For Sr2CaO3 (P-3m1), we look for the biaxial strain in the (0001) plane at which the in-plane stress comes to 3.94 GPa, allowing 0.50 GPa either way. We use PBE in GPAW for each calculation. The available settings are -2.4, -1.2, +1.2 and +2.4 %, and runs can only be done at these values.

Our first run is at -2.4 %. It gives -4.88 GPa.

The value so far is too low. Since more stretching needs more tensile stress, the next run uses +1.2 %, and it gives 2.17 GPa.

The linear estimate from the last two runs is about +2.1 %. The closest setting we can use is +2.4 %, which gives 4.17 GPa.

This result is within the tolerance, and we are done after three runs.